The task is to locate the biaxial strain in the (010) plane for which the density of Cd5SeS4 (Cm) equals 4.771 g/cm³, with a tolerance of 0.010 g/cm³. All runs use r2SCAN in VASP 6.6.1. Because the runs were restricted to 0, +1, +2 and +3 %, intermediate settings are not considered here.

For the first run, at 0 %, the value obtained is 4.893 g/cm³. Given that stretching a crystal usually lowers its density, and that the present value is too high, the setting +1 % follows. Its result is 4.845 g/cm³.

A straight line through the last two runs reaches the target at about +2.5 %. The nearest available setting is +3 %, which gives 4.747 g/cm³. Since the results at +1 % and +3 % bracket the target, +2 %, which lies between them, is tried next and yields 4.797 g/cm³. The target 4.771 g/cm³ falls between the results for +2 % and +3 %, which are adjacent settings. Both miss the tolerance. Closest: +3 %, at 4.747 g/cm³. A straight line between the two results crosses the target near +2.5 %.